For 15 crystals that contain zinc, the aim was to find one with an elastic constant C44 of 69.41 GPa, within 2.00 GPa. The elastic constant C44 was obtained one candidate at a time, with SevenNet-l3i5 in SevenNet.

Listed below is the formation energy of each candidate, taken from earlier calculations.

| candidate | formation energy (eV/atom) |
|---|---|
| ZnCdSn2O4 (P4/mmm) | -0.903 |
| Zn2AuPtGe2 (R-3m) | -0.267 |
| LiZnCu2 (P4/mmm) | -0.116 |
| Zn3TeSeS (P3m1) | -0.618 |
| ZnCoRuSi (F-43m) | -0.313 |
| ZnAl4CdO8 (F-43m) | -2.520 |
| Zn2AgAuPd2 (P-6m2) | -0.298 |
| MgZn3Cu2O6 (R3) | -1.241 |
| ZnIn4CdO8 (F-43m) | -1.483 |
| Mg3ZnSe4 (P4/mmm) | -1.010 |
| MgZn2S3 (P3m1) | -1.011 |
| MgZnCdTe3 (P3m1) | -0.601 |
| ZnPd (CsCl type) | -0.559 |
| Sc2Zn3O6 (R3m) | -2.326 |
| Mg2Zn3O5 (R3m) | -1.902 |

Earlier results for crystals that contain zinc show that those with a higher formation energy mostly have a lower elastic constant C44, and this was used to guide the choice of candidates. The first candidate taken was ZnCdSn2O4, and its elastic constant C44 came out as 25.82 GPa. Too low, so the search moved to a lower formation energy, choosing Sc2Zn3O6 at -2.326 eV/atom. It gave 43.94 GPa. Too low a result was obtained, and the next candidate, ZnAl4CdO8, was picked for its lower formation energy of -2.520 eV/atom. Its result is 107.06 GPa. The search has been stopped without a match. From the results so far and the rule that guided the search, the wanted crystal should have a formation energy between -2.520 eV/atom and -2.326 eV/atom, but none of the untried candidates falls in that range. The closest result was that of Sc2Zn3O6, with 43.94 GPa.